**Dependence of the volume per atom of Mg2Cd4Se3S3 (P3m1) on the pressure**

I looked for the pressure at which the volume per atom of Mg2Cd4Se3S3 (P3m1) reaches 22.9 Å³, within 0.1 Å³, by calculating it with PBEsol in GPAW. Only 0, 2, 4, 6 and 8 GPa can be used as settings.

The first run, at 0 GPa, gives 25.6 Å³. The value so far is too high. Since pressure lowers the volume per atom, I moved to 2 GPa, which gave 24.8 Å³. A straight line through the last two runs reaches the target at about 6.8 GPa. The nearest available setting is 6 GPa, which gives 23.5 Å³. Drawing a straight line through the two most recent results puts the target at roughly 7.8 GPa. The nearest setting I can use is 8 GPa. It gives 22.9 Å³. This falls within the tolerance, which ends the search after four runs.